# Matching a wanted mean nearest-neighbour distance across crystals that contain lead

The search covers 14 crystals that contain lead and looks for a mean nearest-neighbour distance of 1.9709 Å, allowing 0.0500 Å. Candidates are calculated singly with MACE-MPA-0, using MACE 0.3.16. Already known for every candidate, the mean atomic mass is given in the following table.

<table>
<tr><th>candidate</th><th>structure</th><th>mean atomic mass (u)</th></tr>
<tr><td>BaZr2PbO6</td><td>I-42m</td><td>62.30</td></tr>
<tr><td>Si4Ge5Pb</td><td>R3m</td><td>68.27</td></tr>
<tr><td>PbTe</td><td>CsCl type</td><td>167.40</td></tr>
<tr><td>ZrHfPb2O6</td><td>Pmm2</td><td>78.01</td></tr>
<tr><td>Hg5PbSe6</td><td>P3m1</td><td>140.33</td></tr>
<tr><td>Cd3Pb</td><td>Cu3Au type</td><td>136.11</td></tr>
<tr><td>Rh2Pb2O5</td><td>P4/mmm</td><td>77.80</td></tr>
<tr><td>Ge3PbO8</td><td>C2/m</td><td>46.09</td></tr>
<tr><td>Sr2ZrPbO6</td><td>Fm-3m</td><td>56.97</td></tr>
<tr><td>ZnIn2PbO6</td><td>P-6m2</td><td>59.82</td></tr>
<tr><td>HfPbO3</td><td>I4/m</td><td>86.74</td></tr>
<tr><td>HfPbSO2</td><td>Pmm2</td><td>89.95</td></tr>
<tr><td>SrZrOsPbO6</td><td>I-4</td><td>67.23</td></tr>
<tr><td>VPbS3</td><td>P6_3/mmc</td><td>70.86</td></tr>
</table>

The choice is guided by earlier results for crystals that contain lead, where the mean nearest-neighbour distance is mostly larger when the mean atomic mass is higher.

Beginning with PbTe, the workflow obtains a mean nearest-neighbour distance of 3.4638 Å. This is too high, so the next candidate should have a lower mean atomic mass. The choice is Sr2ZrPbO6, whose mean atomic mass is 56.97 u, and it gives 2.2726 Å. With the last result too high, Ge3PbO8 is chosen next for its lower mean atomic mass of 46.09 u. Its calculation gives 1.9388 Å. Since the result lies within the tolerance around the target of 1.9709 Å, this crystal is the one sought, and the search is complete.